# The Debye temperature of crystals that contain cadmium compared with a target value

Among 17 crystals that contain cadmium, the question is which has a Debye temperature of 167.27 K, within 4.00 K. To answer it, candidates are calculated in turn with PET-OMAD-S+D3(BJ) in UPET 0.3.1. Previous calculations provide the mean nearest-neighbour distance of each candidate. They are listed in the table below.

| candidate | mean nearest-neighbour distance (Å) |
|---|---|
| Cd2SeS (P-4m2) | 2.5310 |
| Cd5Te2Se2S (R3m) | 2.6082 |
| ZnCd3Se4 (Cm) | 2.5124 |
| InCd2AgSe4 (I-42m) | 2.5843 |
| CdZnS2 (P3m1) | 2.3508 |
| Zn2CdHg2Te5 (Imm2) | 2.6943 |
| ZnCd2Se3 (Imm2) | 2.4802 |
| MgZnCd2Se4 (Amm2) | 2.4945 |
| NaInCd2Se4 (I-42m) | 2.6020 |
| Cd3TeSeS (Pmm2) | 2.5657 |
| Mg3Zn2Cd3S8 (Pm) | 2.3756 |
| Cd6SeS5 (Cm) | 2.5051 |
| Zn2Cd2Te3Se (C2) | 2.5420 |
| MgZn2CdSe4 (Pm) | 2.4541 |
| MgZn3Cd4Te8 (I-4m2) | 2.6597 |
| MgCdHgS3 (P3m1) | 2.4628 |
| Mg2Cd2TeS3 (R3m) | 2.4824 |

Earlier data on crystals that contain cadmium show a tendency that helps here. Those with a larger mean nearest-neighbour distance mostly have a lower Debye temperature, and the next candidate is chosen accordingly. We begin with ZnCd3Se4. Its Debye temperature comes out as 186.67 K. Since the result lies above the target, we turn to a crystal with a larger mean nearest-neighbour distance. This is Cd3TeSeS, at 2.5657 Å, and it gives 173.36 K. A straight line through the last two results puts the target at a mean nearest-neighbour distance of about 2.5901 Å. Of the candidates left, InCd2AgSe4 comes nearest (2.5843 Å), and it gives 169.99 K. That is within the tolerance of the target, and this crystal is the one we wanted.